The aim was a volume per atom of 10.78 Å³ for Rh2O3 (R-3c), within 0.01 Å³, by varying the biaxial strain in the (0001) plane. Calculations used PBE in the unnamed plane-wave code. Only -0.8, 0, +0.8 and +1.6 % are available as settings for the runs.

The first run, at 0 %, gives 10.84 Å³.

It is known that stretching a crystal usually gives it more volume. The result so far was too high, so the next setting was −0.8 %. This gave 10.78 Å³. The result is close enough to 10.78 Å³, so no further runs were needed.